The question is which of these 9 crystals of four elements has a maximum zone-centre phonon frequency without LO shift of 142.7 cm⁻¹, within 20.0 cm⁻¹. The maximum zone-centre phonon frequency without LO shift is calculated with PBE in the unnamed code, one candidate at a time. The volume per atom of each candidate is already known from earlier calculations:

```
candidate            volume per atom (Å³)
Ga5InAsP5 (P3m1)                   22.229
Sr3CaNb2O9 (P-3m1)                 14.582
Ca3BAsO3 (P6_3/mmc)                17.241
SnPb4Te2Se3 (Cm)                   31.686
Zn3CdSeS3 (Cm)                     22.409
Ba2TiPbO6 (Fm-3m)                  14.525
LaYTa2O8 (C2)                      13.313
BaCdPF (P4/nmm)                    22.888
TaWMoN3 (R3)                       10.481
```

In earlier results for crystals of four elements, the volume per atom and the maximum zone-centre phonon frequency without LO shift mostly move in opposite directions. A larger volume per atom therefore points to a lower maximum zone-centre phonon frequency without LO shift, and that guides the choice.

The search begins with Zn3CdSeS3, which gives 305.8 cm⁻¹.

To bring the value down, the next candidate has a larger volume per atom: BaCdPF (22.888 Å³). The result is 280.4 cm⁻¹.

Too high. The next candidate is SnPb4Te2Se3, whose volume per atom is larger at 31.686 Å³, and it gives 138.5 cm⁻¹.

That is within the tolerance, so this crystal is the one being looked for.